## Selecting from crystals of space group Cm by mean nearest-neighbour distance

This record asks which of 11 crystals of space group Cm has a mean nearest-neighbour distance of 1.969 Å, to within 0.030 Å. The mean nearest-neighbour distance is calculated for one candidate at a time with r2SCAN in VASP. The table below gives the known mean atomic mass for every candidate.

| candidate | mean atomic mass (u) |
|---|---|
| MgZn4O5 | 36.6 |
| Al3SbAs2 | 58.8 |
| MgCd2HgSe4 | 95.7 |
| MgSi2SnN4 | 31.9 |
| B6P5N | 19.5 |
| ScNb2AlO8 | 32.1 |
| TaNbSbAs | 117.6 |
| Ga4AsN3 | 49.5 |
| Hf7TiC5 | 104.4 |
| GaAuHg2Se3S | 117.1 |
| Si3SnC2 | 37.8 |

For crystals of space group Cm, earlier results link a higher mean atomic mass to a larger mean nearest-neighbour distance in most cases, so candidates were chosen with this in mind.

1. Ga4AsN3 is calculated first and gives 2.027 Å.
2. The value is above the target, so Si3SnC2 is chosen for its lower mean atomic mass of 37.8 u. Its result is 1.968 Å.

The search ends with this crystal, whose result is within the tolerance.